## Screening crystals that contain sulfur for a target effective hole mass

This search covers 12 crystals that contain sulfur. The aim is an effective hole mass of 0.739 mₑ, with a tolerance of 0.020 mₑ, and the effective hole mass is computed with PBE in CP2K for one candidate at a time. We did not relax the structures with the same method. They had been relaxed with PBE+D3(BJ) before these calculations.

Previous calculations supply the band gap of each candidate. They are summarised in the following table.

```
candidate,structure,band gap (eV)
WMoSe2S2,Cm,0.79
WSeS,P6_3mc,0.81
Zr4Se3S5,Pm,0.40
W3MoSeS7,P3m1,0.69
W2Se3S,P2/m,0.83
W2MoTeS5,Cm,0.84
WTeS,C2/m,0.69
Sb2AsPS6,Cm,1.17
Ta2BiPS4O4,Cm,2.15
HfSnS4,P3m1,1.05
ZrHf3Se4S4,P3m1,0.52
Hf3TiS8,P2/m,0.38
```

Among crystals that contain sulfur, a larger band gap has mostly gone together with a larger effective hole mass in earlier results. That trend helps decide which candidate to try next. Our first calculation was for Ta2BiPS4O4. Its effective hole mass is 1.318 mₑ. That is too high, so the next candidate should have a smaller band gap. We chose HfSnS4, whose band gap is 1.05 eV, and it gives 0.809 mₑ. A straight line through the last two results puts the target at a band gap of about 0.90 eV. Of the remaining candidates, W2MoTeS5 (0.84 eV) comes nearest, and it gives 0.785 mₑ. The last two results define a straight line that reaches the target at a band gap of about 0.44 eV. Among those left, Zr4Se3S5 is closest (0.40 eV), and its result is 0.383 mₑ. From a linear estimate through the last two points, the target corresponds to a band gap near 0.79 eV. The closest candidate left is WMoSe2S2, at 0.79 eV, which yields 0.747 mₑ. This crystal meets the target within the tolerance, so no further candidates were needed after five runs.